Search among films that contain indium for a target band gap

Target: a band gap of 0.39 eV, within 0.02 eV. Candidates: 9 films that contain indium. Each is calculated in turn with PBEsol in VASP.

Mean nearest-neighbour distance for each candidate, from earlier calculations:

\begin{tabular}{lrrr}
\hline
candidate & crystal structure & film & mean nearest-neighbour distance (Å) \\
\hline
InN(110) & zinc blende & 5.3 Å & 2.0881 \\
In2O3(010) & Pbcn & 8.3 Å & 2.1076 \\
In2PN(110) & – & 8 Å, N at the surface & 2.2578 \\
Al3In2AsP4(11-20) & R3m & 4.0 Å & 2.3539 \\
LuIn3(111) & Cu3Au type & 10.4 Å & 3.1405 \\
InSb(100) & Imm2 & 8.4 Å & 3.0248 \\
Al5InAs3P3(010) & Cm & 6.0 Å & 2.3911 \\
Li2InNi(110) & F-43m & 4.3 Å & 2.5376 \\
Sc5Ga6In9(111) & – & 13 Å, Ga at the surface & 3.0220 \\
\hline
\end{tabular}

For films that contain indium, earlier results indicate that the band gap is mostly smaller where the mean nearest-neighbour distance is larger. The search uses this to decide which candidate to try.

First candidate: InSb(100), with 0.00 eV. That is too low. So the next candidate has a smaller mean nearest-neighbour distance: Li2InNi(110), with 2.5376 Å. It gives 0.00 eV. The result is below the target. In2PN(110) has a smaller mean nearest-neighbour distance (2.2578 Å) and is tried next. It gives 0.21 eV. Below the target. A smaller mean nearest-neighbour distance is needed, so In2O3(010) comes next, with 2.1076 Å. Its result is 0.38 eV. In2O3(010) gives 0.38 eV, which meets the target. Total: four runs.